At which pressure the change in volume per atom of Cs2MnAuCl6 (P-3m1) reaches −14.6 %, within 1.0 %, is determined below by a series of PET-OMat-S calculations in UPET 0.3.1. The available runs are restricted to the settings 2, 4, 6 and 8 GPa.

Starting at 4 GPa, the calculation returns −17.3 %.

This is below the target, and a single run does not show in which direction to move. A second run is therefore made at 6 GPa. It gives −21.5 %.

Drawing a straight line through the two most recent results gives about 2.7 GPa for the target. The run at 2 GPa, the nearest available setting, gives −11.3 %.

No setting meets the tolerance. The target of −14.6 % lies between the results for the neighbouring settings 2 GPa and 4 GPa, but neither is close enough. The nearer of the two is 4 GPa, with −17.3 %. Linear interpolation between the two results reaches the target at about 3.1 GPa.